# Tuning the volume per atom of SnO2 (rutile) by strain along [110] under uniaxial stress

Question: at which strain along [110] under uniaxial stress does the volume per atom of SnO2 (rutile) reach 12.307 Å³, within 0.010 Å³? The answer is obtained from LAK calculations in VASP 6.6.1. Calculations are available only at -0.8, 0, +0.8 and +1.6 %.

Run 1: 0 %, result 12.234 Å³.

It is known that stretching a crystal usually gives it more volume. As the value so far is too low, the search continued with +0.8 %. The result was 12.306 Å³.

The deviation from the target 12.307 Å³ is within the tolerance, so the search stops here.